**Finding the strain along [1-100] under uniaxial stress that gives Li7TaO6 (R3) the wanted volume per atom**

So here's the problem: for Li7TaO6 (R3), what strain along [1-100] under uniaxial stress gives a volume per atom of 9.156 Å³, to within 0.006 Å³? We'll work it out with PBEsol calculations in VASP. The set of possible runs is limited to -1.5, -0.75, 0, +0.75 and +1.5 %.

Starting at +1.5 %, the result is 9.245 Å³. The current value is too high. It is known that stretching a crystal usually gives it more volume. Following that, the next setting is 0 %, with a result of 9.184 Å³. A linear estimate from the last two points puts the target near −0.69 %. So we go to −0.75 %, the closest available setting, and get 9.153 Å³. Since this is within the tolerance of the target value, there is no need for another run.